Goal: find which of 13 crystals of three elements comes to a band gap of 5.00 eV, within 0.20 eV. I ran HSE06+D3(BJ)-ATM in the unnamed plane-wave code, one candidate after another. The crystal structures were relaxed with PBE before these calculations. Known mean atomic mass of the candidates:

```
candidate  structure  mean atomic mass (u)
HfTi3O8         C2/m                    38
VAgO3           C2/c                    41
CuScO2      P6_3/mmc                    35
Hf3TiO8        I-42m                    59
Ta4As3P           C2                   122
AgGaS2         I-42d                    60
Li8SO3         Pm-3m                    11
Zr3TiS8         Amm2                    48
In4SbN3         P3m1                    78
KAlF4          I-4m2                    24
Ca2Sc2O5        Ima2                    28
LaY4N5          R-3m                    56
Zn2SeS          P3m1                    60
```

The choice follows a trend seen earlier among crystals of three elements, where a higher mean atomic mass mostly goes with a smaller band gap.

1. The first candidate is AgGaS2, and its band gap comes out as 2.06 eV.
2. To bring the value up I chose KAlF4, with a lower mean atomic mass (24 u). It gives 8.61 eV.
3. A straight line through the last two results puts the target at a mean atomic mass of about 44 u. The nearest candidate left is VAgO3 (41 u), and it gives 3.22 eV.
4. The linear estimate from the last two points gives a mean atomic mass of about 35 u. Of the remaining crystals, CuScO2 comes closest at 35 u, with 3.78 eV.
5. Below the target, so I went to a lower mean atomic mass. Ca2Sc2O5 (28 u) gives 5.13 eV.

This is the crystal I was looking for, so the search ends here.